### Looking for the biaxial strain in the (001) plane that gives LaB3O6 (C2/c) the wanted band gap

At which biaxial strain in the (001) plane does the band gap of LaB3O6 (C2/c) come to 5.452 eV, give or take 0.010 eV? We answer this with LDA runs in CP2K. Structures come from an earlier relaxation with PBEsol. The available settings are limited to -1.2, 0, +1.2 and +2.4 %, and the answer must be sought among these.

At +2.4 % the first run comes out at 5.268 eV.

Since the first run already used an extreme setting and its value was too low, the search can only move one way. +1.2 % is next and gives 5.367 eV.

The linear estimate says about +0.2 %. We ran the nearest available setting, 0 %, and got 5.458 eV.

That is within the tolerance, so the search stops here after three runs.

To keep track, the runs just described are listed here in the order they were made.

```
strain (%),band gap (eV)
2.4,5.268
1.2,5.367
0,5.458
```